Target for Si5Ge (P3m1): a minimum direct gap of 0.52 eV, within 0.03 eV. I change the biaxial strain in the (0001) plane and calculate each setting with PBE in GPAW 26.7.0. My runs have to be done at one of -2, -1, 0, +1 and +2 %.

I started at +2 % and got 0.38 eV. My starting point was already at the end of the range, and the result there was too low. That leaves only one direction to go, so the next run was 0 %, which gave 0.71 eV. Drawing a straight line through the last two points puts the target near +1.2 %. At +1 %, the nearest available, the result is 0.54 eV. Good enough: the result is within tolerance, and I made three runs in total.

The table below collects the runs from this entry in the order I ran them.

| strain (%) | minimum direct gap (eV) |
|---|---|
| 2 | 0.38 |
| 0 | 0.71 |
| 1 | 0.54 |